Goal: find which of 9 crystals that contain caesium has a band gap of 3.26 eV, within 0.10 eV. Candidates are calculated one at a time with r2SCAN in GPAW 26.7.0. Known formation energy of the candidates, from earlier calculations:

```
candidate	structure	formation energy (eV/atom)
Cs3AuTe	P6_3/mmc	-0.621
CsKSn4Cl10	I422	-1.456
CsSrH3	cubic perovskite	-0.480
CsRbMgSe2	P-4m2	-1.005
Cs3CdPb2F9	P-3m1	-2.703
CsAsBr4	Cmmm	-1.018
Cs3RbAu7Sn2	R3m	-0.417
Cs2Pt3Se4	Fmmm	-0.846
CsWN2F	P4/mmm	-0.703
```

Earlier results show that for crystals that contain caesium the formation energy and the band gap mostly move in opposite directions: a higher formation energy, a smaller band gap. The choice follows this rule. Run 1, Cs3AuTe: 2.29 eV. The value falls short, so we choose a lower formation energy. CsAsBr4, with -1.018 eV/atom, gives 1.89 eV. The result for CsAsBr4 moved away from the target, against the rule of thumb, so formation energy is not all that counts. The search continues. Since the value is too low, we pick CsKSn4Cl10, whose formation energy is lower at -1.456 eV/atom. The result is 3.29 eV. That matches the target of 3.26 eV, so this crystal is the one sought. The search ends after three runs.